Target defect formation energy among hydrogen interstitials

Which of 10 hydrogen interstitials has a defect formation energy of 2.5 eV, within 0.1 eV? The defect formation energy is calculated with r2SCAN in VASP 6.6.1, one candidate at a time.

The table lists the maximum shift of a host atom of every candidate, as known from earlier calculations.

| candidate | crystal structure | defect | max. shift of a host atom (Å) |
|---|---|---|---|
| CaGaGeH | P3m1 | H interstitial, cell of 37 atoms | 0.138 |
| Ga2CdO4 | spinel | H interstitial, cell of 29 atoms | 0.427 |
| SrPt2 | cubic Laves | H interstitial, cell of 25 atoms | 0.134 |
| TaNbP2 | Cm | H interstitial, cell of 25 atoms | 0.038 |
| MgTe | wurtzite | H interstitial, cell of 37 atoms | 0.710 |
| CaN2 | I4/mmm | H interstitial, cell of 25 atoms | 0.158 |
| SiGe2C3 | Cm | H interstitial, cell of 37 atoms | 0.098 |
| Al3AsP2 | P3m1 | H interstitial, cell of 25 atoms | 0.597 |
| Zr2HfCN2 | P3m1 | H interstitial, cell of 25 atoms | 0.102 |
| HfTaNbC3 | P3m1 | H interstitial, cell of 25 atoms | 0.177 |

For hydrogen interstitials, earlier results link a larger maximum shift of a host atom mostly to a higher defect formation energy. The next candidate is picked accordingly.

1. For the H interstitial in SiGe2C3, tried first, the defect formation energy comes out at 2.1 eV.
2. Too low, hence the H interstitial in HfTaNbC3, with maximum shift of a host atom 0.177 Å, which is larger. It gives 1.6 eV.
3. The H interstitial in HfTaNbC3 moves away from the target, so maximum shift of a host atom is not the only factor. Continuing. We are below the target, so we go to the H interstitial in Ga2CdO4, whose maximum shift of a host atom of 0.427 Å is larger. This gives 1.9 eV.
4. Too low. Next is the H interstitial in Al3AsP2, whose maximum shift of a host atom is larger (0.597 Å). Result: 2.2 eV.
5. The result is too low. The H interstitial in MgTe, with the larger maximum shift of a host atom of 0.710 Å, follows and gives 2.4 eV.

So this crystal is the one sought.